## Tuning the in-plane stress of VMnO4 (Cmmm) by biaxial strain in the (001) plane

This brief looks for the biaxial strain in the (001) plane at which VMnO4 (Cmmm) has an in-plane stress of 3.177 GPa, to within 0.700 GPa. The calculations use PBE and are run with CP2K 2026.2. For reference, the available settings are -2, -1, +1 and +2 %, and no others.

Starting at -1 %, the calculation gives -3.378 GPa. The value so far is too low. Since more stretching needs more tensile stress, the next run moves to +2 %, which gives 6.209 GPa. A linear estimate based on the two most recent runs points to about +1.1 %. Running at the nearest setting, +1 %, gives 3.233 GPa. The search is complete: +1 % gives 3.233 GPa, within the tolerance.